Setting the density of GaInAs2 (R3m) by adjusting the share of In replaced by Al

We look for the share of In replaced by Al that brings the density of GaInAs2 (R3m) to 4.82 g/cm³, allowing a deviation of 0.04 g/cm³. Each run uses MACE-MPA-0 in MACE 0.3.16. Keep in mind that the crystal can be computed at 0, 25, 50, 75 and 100 % only.

A first run is made at 0 %, and it gives 5.17 g/cm³. Next comes 25 %, which gives 5.00 g/cm³. It is chosen because the first run, made at the extreme setting, gave a value that was too high, so only settings on the opposite side are left to try. A straight line through the last two runs reaches the target at about 51 %. The nearest available setting is 50 %, which gives 4.80 g/cm³. This meets the target of 4.82 g/cm³ within the tolerance, and the search ends.